This search addresses the biaxial strain in the (110) plane at which TiVO4 (I-4m2) attains a strain normal to the plane of -2.1 % (tolerance 0.2 %), using Quantum ESPRESSO at the PBEsol level. Only the settings -2, -1, +1 and +2 % were accessible to the calculations.

The first run, at -1 %, gives 1.0 %.

The current value was too high. Given that a crystal that is stretched in a plane usually gets thinner across it, a run at +1 % was carried out, and -1.0 % was found.

The target is estimated at roughly +2.1 % by a straight line through the last two points. The calculation is performed at the nearest available setting, +2 %, giving -2.1 %.

This result is within the tolerance, so the search was concluded.